This page tracks a search: what pressure brings the band gap of PbSb2O6 (P-31m) to 1.72 eV, to within 0.01 eV? The calculations use LDA (VWN) in FLEUR. All structures come from a prior relaxation with PBEsol. Only 0, 3, 6 and 12 GPa are available as settings for the runs.

We begin with 0 GPa, which gives 1.90 eV. Our first run sits at an extreme setting, and its value comes out too high. Only settings on one side remain, so we try 6 GPa next, which gives 1.80 eV. Fitting a straight line to the last two runs puts the target near 10.8 GPa. We take 12 GPa, the closest setting, which yields 1.72 eV. This lies within the tolerance, so the search stops here after three runs.

All runs from this page appear in the following table in the order in which they were made.

| pressure (GPa) | band gap (eV) |
|---|---|
| 0 | 1.90 |
| 6 | 1.80 |
| 12 | 1.72 |